In this example we wanted to know at which pressure the volume per atom of CuAg2Sn (P3m1) reached 16.8 Å³, within 0.1 Å³. We answered this with PET-MAD-S 1.6 calculations in UPET 0.3.1. We could only run calculations at 0, 5, 10 and 20 GPa, so we limited the search to these settings.

We began with a run at 0 GPa, which gave 18.0 Å³. At this point the value was too high. We knew that pressure lowers the volume per atom, so we chose 5 GPa as the next setting, on the side that this pointed to. It gave 17.1 Å³. The last step went the right way but not far enough. We moved further, to 10 GPa, and got 16.4 Å³. No available setting gave a value within the tolerance. The target of 16.8 Å³ was between the results for 5 GPa and 10 GPa, and since these two were neighbours, there was nothing left to test between them. We recorded 5 GPa as the closest, with 17.1 Å³, and noted that a straight line between the two results crossed the target at about 7.1 GPa.